Which share of Cl replaced by I gives MgCdCl4 (single layer) the required lattice parameter a

The task is to find the share of Cl replaced by I at which the lattice parameter a of MgCdCl4 (single layer) reaches 3.72 Å, within 0.02 Å. PBEsol calculations in VASP provide the answer. We can run calculations only at 0, 25, 62.5, 75 and 100 %.

We start at 25 % and obtain 3.77 Å. The value exceeds the target. A single run gives no direction, so we try 62.5 % next and get 3.97 Å. The direction is wrong. A run on the other side, at 0 %, yields 3.71 Å. The result lies within the tolerance, which ends the search after three runs. Exactly 3.72 Å falls at approximately 4.2 % when we interpolate between runs.

The runs described above appear below in chronological order.

| share replaced (%) | a (Å) |
|---|---|
| 25 | 3.77 |
| 62.5 | 3.97 |
| 0 | 3.71 |